**Screening crystals that contain germanium for a target mean nearest-neighbour distance**

Among 16 crystals that contain germanium, the aim is to find one with a mean nearest-neighbour distance of 2.658 Å, within 0.030 Å. The mean nearest-neighbour distance is calculated with rev-vdW-DF2 in VASP 6.6.1, one candidate at a time. The following table gives the known mean atomic mass of each candidate.

| candidate | structure | mean atomic mass (u) |
|---|---|---|
| ScGeSbS4 | R3m | 53 |
| GeSnS2 | Cmc2_1 | 64 |
| GeSe2 | P6_3/mmc | 77 |
| GePb2C3 | P3m1 | 87 |
| Hf2Si4Ge3C3 | P3m1 | 60 |
| NbGe2Sb | P3m1 | 90 |
| Ni2Ge2O5 | P-3m1 | 38 |
| Ge2TeSe | Pmn2_1 | 88 |
| Ge2SeS | Cc | 64 |
| GeS | NiAs type | 52 |
| Ga2Ge3Se6 | R3m | 76 |
| Si2GeC | P-6m2 | 35 |
| Ge5Sn3Se8 | Cm | 84 |
| MgSi2GeO6 | R3 | 25 |
| Ge3SnSe4 | Pm-3m | 82 |
| GeSnTeSe | P-6m2 | 99 |

For crystals that contain germanium, those with a higher mean atomic mass have mostly shown a larger mean nearest-neighbour distance in earlier results. The choice of the next candidate follows this pattern.

1. The calculation begins with Ge5Sn3Se8 and yields 2.623 Å.
2. The result is below the target. Moving to a higher mean atomic mass leads to GePb2C3, whose mean atomic mass is 87 u. The calculation gives 2.065 Å.
3. The rule of thumb fails for GePb2C3, whose result lies further from the target. Other factors besides the mean atomic mass must play a role. The search proceeds. Since the result is too low, a candidate with a higher mean atomic mass is chosen. GeSnTeSe has a mean atomic mass of 99 u and gives 2.755 Å.
4. A straight line through the last two results puts the target at a mean atomic mass of about 97 u. Of the remaining candidates, NbGe2Sb comes nearest, with 90 u. It gives 2.686 Å.

It meets the target of 2.658 Å within the tolerance. The search ends after four runs.